## Finding a wanted minimum direct gap among crystals that contain potassium

The aim is to find, among 10 crystals that contain potassium, a crystal whose minimum direct gap is 2.897 eV within 0.100 eV. We use r2SCAN in VASP and calculate one candidate at a time. Before these calculations, all structures had been relaxed with PBE. The mean atomic mass is already known for every candidate and is listed below.

| candidate | structure | mean atomic mass (u) |
|---|---|---|
| K2TaNbO6 | Pmm2 | 44.8 |
| K3Cd2Cl7 | I4/mmm | 49.2 |
| KLaTi2O6 | Amm2 | 37.0 |
| KHf2BiO6 | Pmm2 | 70.1 |
| K5NaTe3 | P-62m | 66.8 |
| KLaHf2Se6 | P4/mmm | 100.9 |
| KScHg2F8 | Cm | 53.1 |
| K4HgP2 | R-3m | 59.8 |
| KYZr2O6 | Amm2 | 40.6 |
| RbK3Te4Se | Imm2 | 88.0 |

For crystals that contain potassium, earlier results suggest that as the mean atomic mass rises, the minimum direct gap tends to fall. That helps in choosing which candidate to try. Our first choice is K3Cd2Cl7, with a result of 3.476 eV. Since the value is too high, we move to K4HgP2, which has a higher mean atomic mass (59.8 u). The result is 1.304 eV. A straight line through the last two results puts the target at a mean atomic mass of about 52.0 u. Of the crystals left, KScHg2F8 comes nearest, at 53.1 u, and gives 2.941 eV. This crystal meets the target of 2.897 eV, so the search stops after three runs.